For ZnCdTe2 (P3m1), which pressure brings the lattice parameter a to 4.2593 Å? We accept a result within 0.0090 Å. Calculations are done with PET-OMat-S+D3(BJ), using UPET. Runs are possible only at 0, 1.5, 3 and 6 GPa.

The search begins at 0 GPa, where the value is 4.4377 Å. So far the value is too high. Physics helps here: pressure usually shortens the lattice parameters. The next run therefore uses 1.5 GPa and gives 4.3864 Å.

From the last two runs, a linear estimate gives about 5.2 GPa. The closest setting we can use is 6 GPa. This gives 4.2653 Å. This meets the target of 4.2593 Å. The search took three runs.